At what biaxial strain in the (001) plane does the volume per atom of Ta7NbC8 (C2/m) reach 11.515 Å³, to within 0.020 Å³? In this example we answer that question with PET-OMat-S calculations in UPET 0.3.1. Each calculation has to use one of the settings listed here: -1, 0, +1 and +2 %.

At 0 %, the first run comes out at 11.250 Å³. So far the value is too low. Since stretching a crystal usually gives it more volume, the next setting to try is +1 %, which gives 11.382 Å³. If we draw a straight line through the last two results, it meets the target at roughly +2.0 %. We therefore run at +2 %, the closest available setting, and get 11.521 Å³. This lies within the tolerance, so the search is finished after three runs.